This section seeks the strain along [010] under uniaxial stress that brings the density of Si2GeSnO8 (C2) to 3.18 g/cm³, within 0.01 g/cm³. The calculations are done with PET-OMat-S in UPET. Only the settings 0, +1.2, +2.4 and +3.6 % were available for the runs.

With 0 % as the first setting, the result is 3.21 g/cm³.
It is known that stretching a crystal usually lowers its density. With the present value too high, the next run therefore uses +2.4 %, which yields 3.15 g/cm³.
Linear estimation from the last two runs gives about +1.2 %. Of the available settings, +1.2 % lies nearest, and it yields 3.18 g/cm³.
Since this result is close enough to the target of 3.18 g/cm³, the search ends.